Finding the biaxial strain in the (100) plane at which Al2GaN3 (I4/mmm) reaches a given volume per atom

To find the biaxial strain in the (100) plane that gives Al2GaN3 (I4/mmm) a volume per atom of 8.47 Å³ within 0.02 Å³, I ran LDA calculations in CP2K 2026.2. Settings other than -2.25, -1.5, -0.75 and 0 % cannot be run.

Run one, at −0.75 %: 8.38 Å³. The value so far is too low. Since stretching a crystal usually gives it more volume, the next run was 0 %, which gave 8.48 Å³. This meets the target of 8.47 Å³ within the tolerance, and the search stops after two runs.